## A search of crystals of three elements for a chosen density of states near the Fermi level

The question is which of 8 crystals of three elements has a density of states near the Fermi level of 0.16 states/eV per atom, within 0.02 states/eV per atom. The density of states near the Fermi level is calculated with N12 in VASP 6.6.1, one candidate at a time. Before these calculations, each structure was relaxed with r2SCAN. The mean atomic mass of every candidate is already known and is listed below.

```
candidate  structure  mean atomic mass (u)
Cu2GeS3         Imm2                  49.3
AgSnBi          R-3m                 145.2
Zn3SiO          Imma                  48.0
YPt2Ge2       P4/nmm                 124.9
Cd3SiO          Imma                  76.3
Mg3SiO          Imma                  23.4
Cd4HgO5         I4/m                  73.0
Zr2TaGe2      P4/mbm                 101.7
```

Earlier results for crystals of three elements point to a tendency for the density of states near the Fermi level to be higher when the mean atomic mass is higher, and the search makes use of this.

Starting with Mg3SiO, the calculation gives 0.06 states/eV per atom. Since the result lies below the target, the next candidate should have a higher mean atomic mass. The crystal Zn3SiO, with 48.0 u, gives 0.17 states/eV per atom. With this the result falls inside the tolerance, which identifies the crystal that was looked for.